Using PBEsol+D3(BJ) in PySCF, the band gap is calculated for candidates from 9 crystals of three elements in turn until one lies within 0.06 eV of 0.55 eV. All structures had previously been relaxed with LDA.

The following table gives the known mean atomic mass of each candidate.

| candidate | structure | mean atomic mass (u) |
|---|---|---|
| Cd4TeS3 | P-43m | 84 |
| Al3AsP2 | Imm2 | 36 |
| Al3InN4 | Pm-3m | 31 |
| SiGeO4 | Pmn2_1 | 27 |
| GeSnO4 | Pmn2_1 | 43 |
| Cd4Te3S | P-43m | 108 |
| Cd2TeS | P-4m2 | 96 |
| AlInP2 | R3m | 51 |
| InAlSb2 | R3m | 96 |

The candidates are crystals of three elements. For such crystals of three elements, earlier results link a higher mean atomic mass with a smaller band gap in most cases. The choice relies on this link.

The first candidate is SiGeO4, with a band gap of 3.05 eV.

The result is too high, so the next candidate has a higher mean atomic mass: Cd4Te3S, at 108 u. It gives 0.55 eV.

This crystal meets the target, which ends the search.